Which of these 10 crystals of two elements has a refractive index of 1.61, to within 0.02? We find out by calculating candidates one after another with r2SCAN+D3(BJ) in the unnamed plane-wave code. Here is the band gap of each candidate, taken from earlier calculations:

| candidate | structure | band gap (eV) |
|---|---|---|
| SiO2 | P4_12_12 | 6.4 |
| CO2 | P6_222 | 7.1 |
| SnO2 | P6_222 | 2.6 |
| GeO2 | Pbcn | 2.9 |
| TiO2 | P4_2/mnm | 2.2 |
| SrCl2 | Pnnm | 6.1 |
| SiN | Pnnm | 2.1 |
| TiO2 | Fd-3m | 3.8 |
| BN | zinc blende | 5.0 |
| BeI2 | Ibam | 4.3 |

Earlier results for crystals of two elements show that a larger band gap mostly goes with a lower refractive index. We use that to guide the choice.

1. For the first candidate, SiO2, the refractive index is 1.50.
2. That is too low, so we move to a crystal with a smaller band gap: SrCl2, at 6.1 eV. It gives 1.60.

The search ends here after two runs: SrCl2 gives 1.60, within tolerance of the target of 1.61.